The task is to pick out, from 8 crystals of space group R3m, a crystal whose band gap is 0.678 eV within 0.090 eV. Each candidate is calculated in turn with PBE+D3(BJ), using SIESTA 5.4.2. The relaxation of the structures was done separately, with PBE, before these calculations.

The table below gives the known mean atomic mass of each candidate.

| candidate | mean atomic mass (u) |
|---|---|
| AlGaPN | 35.4 |
| GaInAs2 | 83.6 |
| AlGa2B2P5 | 34.3 |
| SrCaNCl | 44.3 |
| In5As3P2 | 86.1 |
| BaCaNCl | 56.7 |
| MgAlInO4 | 32.9 |
| Al2Ga3As5 | 63.8 |

Earlier results for crystals of space group R3m show that those with a higher mean atomic mass mostly have a smaller band gap, so I used that to guide the choice.

The first calculation, for AlGaPN, gave 0.000 eV.

Too low, so the search moved to a lower mean atomic mass. The next candidate, MgAlInO4 with 32.9 u, gave 2.432 eV.

Too high, so the search moved to a higher mean atomic mass. The next candidate, AlGa2B2P5 with 34.3 u, gave 0.743 eV.

Since that is close enough to 0.678 eV, this crystal is the one the search was meant to find, and the search ends after three runs.